## A search over the share of Ti replaced by V for a given lattice parameter a of TiSi2 (Fddd)

Using PBE in VASP, we searched for the share of Ti replaced by V at which the lattice parameter a of TiSi2 (Fddd) equalled 4.7773 Å within 0.0030 Å. Runs could be carried out only at 0, 8.33, 12.5 and 25 %, so the search was restricted to these settings.

The first run, at 25 %, gave 4.7561 Å. With the first run at the end of the available range and its result too low, every remaining candidate lay on one side. We took 8.33 % next and obtained 4.7908 Å. From the last two runs, a linear estimate put the target at about 14.8 %. The nearest setting we could use was 12.5 %. It gave 4.7785 Å. This was within the tolerance of the target, and the search ended after three runs.

The runs, in the order in which they were made, were as follows.

| share replaced (%) | a (Å) |
|---|---|
| 25 | 4.7561 |
| 8.33 | 4.7908 |
| 12.5 | 4.7785 |